## Biaxial strain in the (001) plane as a means of setting the strain normal to the plane of MnCo3 (P4/mmm)

We determine the biaxial strain in the (001) plane at which the strain normal to the plane of MnCo3 (P4/mmm) reaches -1.406 % to within 0.300 %, using PBEsol calculations performed with Quantum ESPRESSO 7.5. The available runs are restricted to settings of -2, -1, +1 and +2 %.

The search starts at -1 % and returns 1.379 %. The current value is too high. As a crystal that is stretched in a plane usually gets thinner across it, the appropriate next setting is +1 %, for which the calculation returned -1.251 %. This value lies within the tolerance, and the search therefore ends after two runs.